Here the search is over 12 crystals of space group Cmmm that contain sulfur for a density of 5.6 g/cm³, allowing 0.2 g/cm³. The calculations are done one at a time with PBE in the unnamed plane-wave code. The mean atomic mass is already known for every candidate, as listed below.

```json
[
  {"candidate": "S", "mean atomic mass (u)": 32.1},
  {"candidate": "Cr2SO9", "mean atomic mass (u)": 23.3},
  {"candidate": "Nb2S5", "mean atomic mass (u)": 49.4},
  {"candidate": "BiSbS2O2", "mean atomic mass (u)": 71.1},
  {"candidate": "ZnPt3S6", "mean atomic mass (u)": 84.3},
  {"candidate": "TaSO", "mean atomic mass (u)": 76.3},
  {"candidate": "Te2SO9", "mean atomic mass (u)": 35.9},
  {"candidate": "WMoS6", "mean atomic mass (u)": 59.0},
  {"candidate": "ZrTi3S8", "mean atomic mass (u)": 40.9},
  {"candidate": "Ti3MoS8", "mean atomic mass (u)": 41.3},
  {"candidate": "Pb4SeS3", "mean atomic mass (u)": 125.5},
  {"candidate": "W2MoS9", "mean atomic mass (u)": 62.7}
]
```

In crystals of space group Cmmm that contain sulfur, the mean atomic mass and density have tended to move together in earlier results: a higher mean atomic mass mostly means a higher density. That guides the search. The first candidate, ZnPt3S6, gives 7.5 g/cm³. Since the result is too high, I moved to a crystal with a lower mean atomic mass, namely WMoS6 (59.0 u), which gives 3.5 g/cm³. A linear estimate based on the last two results points to a mean atomic mass of around 72.3 u. I took BiSbS2O2, whose mean atomic mass of 71.1 u is closest, and got 6.0 g/cm³. The linear estimate from the last two results is a mean atomic mass of roughly 69.2 u. W2MoS9, with 62.7 u, is the closest of those left, and its result is 3.7 g/cm³. After four runs, the search ends without a match. Going by the results so far and the rule that guided the search, the crystal we want should have a mean atomic mass between 62.7 u and 71.1 u, but none of the candidates left untried falls in that range. The closest result was that of BiSbS2O2, at 6.0 g/cm³.